The question is which of 13 crystals that contain nitrogen has an elastic constant C11 of 209.9 GPa, within 10.0 GPa. The elastic constant C11 is calculated for one candidate at a time with PBE in SIESTA 5.4.2.

Each candidate's formation energy, known from earlier calculations, appears in the following table.

| candidate | structure | formation energy (eV/atom) |
|---|---|---|
| MgGeSbN | P3m1 | -0.1725 |
| GeSnN2 | R-3m | 0.4652 |
| Si3N4 | P6_3/m | -1.1713 |
| TaN | WC type | -1.3458 |
| AlN | wurtzite | -1.5348 |
| ZrN | NiAs type | -1.9188 |
| La2PN | P4/mmm | -1.2836 |
| Sc3SnN | Pm-3m | -1.2804 |
| Hf3N4 | Fd-3m | -1.8386 |
| AlGaPN | P3m1 | -0.4441 |
| YAlN2 | P4/mmm | -1.2522 |
| Al6P5N | P31m | -0.6980 |
| HfNF | half-Heusler | -2.5655 |

Among crystals that contain nitrogen, a higher formation energy has mostly gone with a lower elastic constant C11 in earlier results. The choice of candidates follows this trend.

For HfNF, the first candidate, the elastic constant C11 comes out as 478.3 GPa. This is too high, so a crystal with a higher formation energy is next: Sc3SnN, with -1.2804 eV/atom. It gives 206.7 GPa. This crystal is the one the search was looking for, found after two runs.